An electron affinity of 3.0 eV, to within 0.1 eV, is wanted from among 11 films that contain selenium. The electron affinity is worked out in VASP with HSE06+D3(BJ), one crystal at a time. Relaxation of the structures was done first, with PBEsol.

Values of band gap for the candidates come from earlier calculations and are given below.

```
candidate         crystal structure                    film  band gap (eV)
Sn3Se2O4(001)                     –  8 Å, Se at the surface          1.382
MgZn3SeS3(010)                   Cm                   9.7 Å          3.731
Bi2SeO2(101)                 I4/mmm                   3.7 Å          2.400
CdHgTeSe(11-20)                 R3m                   8.9 Å          1.565
Mg4TeSe3(010)                    Cm                   4.3 Å          3.855
Cd2HgSeS2(11-20)               P3m1                   8.4 Å          2.145
ZnSe(11-20)                wurtzite                  11.9 Å          3.052
BaSe(001)                 rock salt                  16.4 Å          2.661
GaInSeS(100)                 Pmn2_1                   5.8 Å          1.274
ZnCd4Se2S3(100)                Imm2                   8.2 Å          2.683
LiAsSe2(010)                     Cc                   5.4 Å          1.703
```

In earlier results for films that contain selenium, the electron affinity was mostly smaller where the band gap was larger. This rule, limited to films that contain selenium, informs the selection. ZnSe(11-20) is calculated first and gives 3.3 eV. That is too high, so next comes a crystal with a larger band gap: MgZn3SeS3(010), at 3.731 eV. It gives 3.0 eV. This is the crystal that was looked for, so the search ends here.